Which of these 9 crystals that contain fluorine has a minimum direct gap of 6.397 eV, within 0.100 eV? We find out by running HSE03 in VASP on one candidate at a time. The geometry comes from another method: we relax each crystal structure with PBEsol before computing anything else. For each candidate, the mean atomic mass is already known. Here it is:

```
candidate  structure  mean atomic mass (u)
ScOF            R-3m                 26.65
MgF2          rutile                 20.77
MgZnHF3         Cmcm                 24.61
Cs2YAgF6       Fm-3m                 57.66
NaMgF3          Pnma                 20.86
YOF             R-3m                 41.30
BaF2        fluorite                 58.44
MgF2        fluorite                 20.77
TiTl2F6        P-3m1                 63.40
```

Among crystals that contain fluorine, a higher mean atomic mass mostly goes with a smaller minimum direct gap, judging by earlier results. That guides our choice here.

We try NaMgF3 first and find 8.966 eV. Too high. We move to a higher mean atomic mass and take YOF, whose mean atomic mass is 41.30 u. It gives 6.401 eV. This crystal fits 6.397 eV, and the search ends here after two runs.